Among 15 crystals of four elements, the aim is to find one with a formation energy of -1.434 eV/atom, within 0.070 eV/atom, calculating one candidate at a time with PET-OMAD-S+D3(BJ) in UPET 0.3.1.

The table below lists the volume per atom of each candidate, taken from earlier calculations.

| candidate | volume per atom (Å³) |
|---|---|
| Al4GaInN6 (Cm) | 11.169 |
| Ca3Ag3AsP2 (P-62m) | 18.672 |
| In6Sb2AsP3 (P31m) | 27.799 |
| Y2Sc4AlN7 (I4mm) | 11.559 |
| ZnCdSeS (R3m) | 22.808 |
| Zr3HfSi4Se4 (I4mm) | 17.186 |
| ScAl3In4N8 (Pm) | 13.112 |
| AlGa2B3N6 (P-6) | 11.760 |
| Al2GaInN4 (P-42m) | 11.640 |
| Ga4In2AsP5 (Cm) | 21.587 |
| Si2Ge3SnN8 (Pm) | 12.133 |
| Y3Sc2InN6 (P-3m1) | 12.613 |
| Al2Ga2AsP3 (Amm2) | 20.322 |
| ScAl4GaN6 (Cm) | 10.982 |
| Al2BSb2As (I-4m2) | 22.430 |

For crystals of four elements, earlier results indicate that a larger volume per atom usually comes with a higher formation energy. The search uses this as a guide.

First, Al4GaInN6 is calculated, giving a formation energy of -1.122 eV/atom. Since the value is too high, a crystal with a smaller volume per atom is chosen next. This is ScAl4GaN6, with 10.982 Å³, and it gives -1.413 eV/atom. After two runs, ScAl4GaN6 is found to meet the target of -1.434 eV/atom with -1.413 eV/atom.